For MgGaAgPt (F-43m), I searched for the pressure that gives a mean nearest-neighbour distance of 2.725 Å, within 0.003 Å. The runs used PET-OMAD-S in UPET 0.3.1. I can only run it at 0, 2, 4 and 8 GPa.

I started at 0 GPa. That gives 2.740 Å. The current value is too high. The relevant fact here is that pressure usually brings the atoms closer together. Following it, the next setting is 4 GPa. That run gives 2.712 Å. From the last two runs, a linear estimate gives about 2.1 GPa. The closest available choice is 2 GPa. The result there is 2.726 Å. That is within the tolerance, so the search stops here.